Search for a target band gap among crystals of two elements

Among 11 crystals of two elements, one is sought whose band gap equals 2.179 eV within 0.100 eV. Each candidate is calculated in turn with HSE06 in VASP 6.6.1. All structures had first been relaxed using rVV10, and these calculations start from the relaxed geometries. The following table gives the known mean atomic mass of every candidate.

```
candidate         mean atomic mass (u)
CO (P2_13)                          14
SnS (Pnma)                          75
MoSe3 (Cmcm)                        83
MoO3 (P2_1/m)                       36
GeTe (NiAs type)                   100
SeC (P2_13)                         45
MoO3 (Cmcm)                         36
WS2 (P6_3/mmc)                      83
SnO (Pmn2_1)                        67
WTe2 (Pa-3)                        146
MoSe2 (P6_3/mmc)                    85
```

The choice is guided by earlier results for crystals of two elements, in which a higher mean atomic mass was mostly accompanied by a smaller band gap.

The calculation for WS2, the first candidate, gives 1.576 eV. Since the result is below the target, a crystal with a lower mean atomic mass is chosen next. This is SnS, whose mean atomic mass is 75 u, and its result is 1.507 eV. Contrary to the rule of thumb, SnS gives a value further from the target. This shows that the mean atomic mass does not decide the outcome alone, and the search goes on. Because the last result is too low, the search moves to a crystal with a lower mean atomic mass, namely SnO (67 u). The result is 2.195 eV. This is close enough to the target of 2.179 eV, and the search among the crystals ends here.